From 13 films with (010) faces, find one with an electron affinity of 2.9 eV, to within 0.1 eV. Candidates are calculated singly with HSE06@PBE in GPAW. The crystal structures were relaxed beforehand with another method, PBEsol.

Earlier calculations give the following values of band gap for the candidates.

<table>
<tr><th>candidate</th><th>crystal structure</th><th>film</th><th>band gap (eV)</th></tr>
<tr><td>Mg4ZnO5(010)</td><td>Immm</td><td>8.4 Å</td><td>4.5</td></tr>
<tr><td>Sn2S3(010)</td><td>Pnma</td><td>5.7 Å</td><td>2.4</td></tr>
<tr><td>LiHC2O2(010)</td><td>P-1</td><td>4.7 Å</td><td>4.3</td></tr>
<tr><td>Cd3Se2S(010)</td><td>Imm2</td><td>12.7 Å</td><td>2.1</td></tr>
<tr><td>Al2GaN3(010)</td><td>Imm2</td><td>9.4 Å</td><td>3.5</td></tr>
<tr><td>BaGa2As2(010)</td><td>P2_1/c</td><td>9.9 Å</td><td>1.2</td></tr>
<tr><td>MgZn2Te2Se(010)</td><td>Imm2</td><td>4.3 Å</td><td>2.6</td></tr>
<tr><td>Ga4SbAsP2(010)</td><td>Cm</td><td>6.0 Å</td><td>0.7</td></tr>
<tr><td>AlGaIn2As4(010)</td><td>Cm</td><td>4.2 Å</td><td>2.2</td></tr>
<tr><td>YTlBr4(010)</td><td>Cmmm</td><td>10.5 Å</td><td>4.4</td></tr>
<tr><td>Na3AlGeSe(010)</td><td>Ima2</td><td>13.8 Å</td><td>1.0</td></tr>
<tr><td>BaCSNCl(010)</td><td>P2_1/m</td><td>11.4 Å</td><td>5.2</td></tr>
<tr><td>Al2Ga3AsP4(010)</td><td>Cm</td><td>5.8 Å</td><td>1.1</td></tr>
</table>

Among films with (010) faces, a larger band gap has mostly gone with a smaller electron affinity in earlier results, so the search uses this as a guide.

Candidate one, Al2Ga3AsP4(010), has an electron affinity of 4.8 eV. Too high. Next is LiHC2O2(010), chosen for its larger band gap of 4.3 eV, and it gives 2.9 eV. This is the crystal that was looked for, so the search ends here.